We search 9 crystals of two elements for a minimum direct gap of 1.881 eV, within 0.100 eV. Candidates are calculated one by one with RPBE in GPAW.

Earlier calculations give the mean nearest-neighbour distance of each candidate:

<table>
<tr><th>candidate</th><th>structure</th><th>mean nearest-neighbour distance (Å)</th></tr>
<tr><td>CeO2</td><td>fluorite</td><td>2.3867</td></tr>
<tr><td>PbSe</td><td>rock salt</td><td>3.1434</td></tr>
<tr><td>OsAs2</td><td>Pnnm</td><td>2.4786</td></tr>
<tr><td>CdF2</td><td>fluorite</td><td>2.4028</td></tr>
<tr><td>SiGe</td><td>R-3m</td><td>2.4368</td></tr>
<tr><td>HfO2</td><td>P4_2/nmc</td><td>2.0876</td></tr>
<tr><td>ZnS</td><td>wurtzite</td><td>2.3850</td></tr>
<tr><td>AlAs</td><td>Pa-3</td><td>2.4501</td></tr>
<tr><td>InP</td><td>zinc blende</td><td>2.6011</td></tr>
</table>

A guide for crystals of two elements: when the mean nearest-neighbour distance is larger, the minimum direct gap is mostly smaller. Earlier results show this.

1. The first calculation, for HfO2, gives a minimum direct gap of 4.690 eV.
2. That is too high. So we take a crystal with a larger mean nearest-neighbour distance: InP, at 2.6011 Å. It gives 0.440 eV.
3. The last two results, joined by a straight line, point to a mean nearest-neighbour distance of about 2.4270 Å. Nearest among the remaining crystals is SiGe, with 2.4368 Å. Its result is 0.385 eV.
4. SiGe breaks the rule, since its result moved away from the target. The mean nearest-neighbour distance alone does not decide. We continue. Since the value is too low, the next candidate has a smaller mean nearest-neighbour distance. That is CeO2, with 2.3867 Å. Its result is 1.879 eV.

This crystal fits. No further candidate is needed.